The volume per atom of Mg4SiSnO8 (P2/m) should come to 9.5 Å³ (tolerance 0.1 Å³). The pressure is varied, and each setting is calculated with SevenNet-0 in SevenNet. The available settings are 0, 3, 6 and 12 GPa, and no others can be run.

First run at 6 GPa: 9.8 Å³.
Current value too high. As pressure lowers the volume per atom, 12 GPa is the setting to try now. It gives 9.5 Å³.
This meets the target of 9.5 Å³. Search ends.